Finding the pressure at which Ba2ZrTiO6 (P4/mmm) reaches a target band gap

We sought the pressure at which the band gap of Ba2ZrTiO6 (P4/mmm) reaches 2.988 eV, within 0.009 eV, using HSE03 calculations in VASP. Structural relaxation had been carried out beforehand with PBEsol. Within this study, runs can be made at 0, 3, 6 and 12 GPa and at no other setting.

Starting from 0 GPa, we obtain 2.935 eV. 3 GPa was tried next, because the first run, made at the end of the range of settings, gave a value that was too low and left candidates on one side only. It gave 2.983 eV. Since this result is within the tolerance, no further runs were needed. In total, the search took two runs.